## Setting the uniaxial stress of SrCuO2 (P4/mmm) by strain along [001] under uniaxial stress

For SrCuO2 (P4/mmm), the strain along [001] under uniaxial stress is sought that brings the uniaxial stress to 2.433 GPa, within 0.300 GPa, using r2SCAN calculations in the unnamed plane-wave code. No setting other than -1.5, -0.75, +0.75 and +1.5 % can be run.

The search starts at −0.75 %, which gives −1.268 GPa.

The current value is too low, and more stretching needs more tensile stress. This points to +1.5 % as the next setting. It gives 2.456 GPa.

This matches the target within the tolerance. The search ends here, after two runs.

By interpolation, the setting for exactly 2.433 GPa is about +1.486 %.